Using PET-OMAD-S+D3(BJ) in UPET, we search for the share of Li replaced by Na that gives Li4VInO6 (Cm) a lattice parameter b of 10.1683 Å, within 0.0800 Å. At settings other than 0, 25, 50, 75 and 100 %, no runs could be done.

Starting at 0 % gives a value of 9.8343 Å. With the first run at the limit of the range and its value too low, only the settings on the far side were left to try. 50 % came next and gave 10.6245 Å.

A linear estimate based on the last two runs points to about 21 %. We therefore run at 25 %, the closest available setting, and obtain 10.1805 Å. This meets the target within the tolerance, which ended the search.